At which biaxial strain in the (100) plane does the strain normal to the plane of MnCdTe2 (Pmmm) come to 2.93 %, to within 0.30 %? This is answered here by CHGNet 0.3.0 calculations using the chgnet package. Runs are limited to the following settings: -2, -1, +1 and +2 %.

The first run, at +2 %, gives -2.93 %. The current value being too low, the next setting is taken on the side indicated by the fact that a crystal that is stretched in a plane usually gets thinner across it. At -1 %, 1.41 % is found. A straight line through the last two runs reaches the target at about -2.1 %. The nearest available setting, -2 %, gives 2.82 %. With this result inside the tolerance, the search is complete after three runs.